The task is to find, among 11 crystals of space group C2/m, one with a density of states near the Fermi level of 0.15 states/eV per atom ± 0.03 states/eV per atom. The candidates are calculated one after another with PBE in VASP. The table below gives the mean nearest-neighbour distance of every candidate, taken from earlier calculations.

| candidate | mean nearest-neighbour distance (Å) |
|---|---|
| LuMnAg2O4 | 2.050 |
| Si2Pb | 2.468 |
| Sr2HfTaO6 | 2.154 |
| TaMnSi4 | 2.552 |
| BaPd2As2 | 2.736 |
| Ni2WMo2 | 2.604 |
| Fe7Co | 2.454 |
| Mg3CuO4 | 2.051 |
| TiIn6W | 2.973 |
| Al3Pt | 2.591 |
| Co2Pd | 2.534 |

The choice is guided by a trend seen in earlier results for crystals of space group C2/m: where the mean nearest-neighbour distance is larger, the density of states near the Fermi level is mostly higher.

1. The calculation for Al3Pt, the first candidate, gives a density of states near the Fermi level of 0.33 states/eV per atom.
2. The result is above the target. The next candidate should have a smaller mean nearest-neighbour distance, and Fe7Co (mean nearest-neighbour distance 2.454 Å) gives 0.79 states/eV per atom.
3. The result for Fe7Co moved away from the target, contrary to the rule of thumb. The mean nearest-neighbour distance is therefore not all that determines the result. The search continues. Since the value exceeds the target, we turn to a crystal with a smaller mean nearest-neighbour distance, LuMnAg2O4 (2.050 Å). Its result is 0.15 states/eV per atom.

This crystal is the one sought, and the search ends.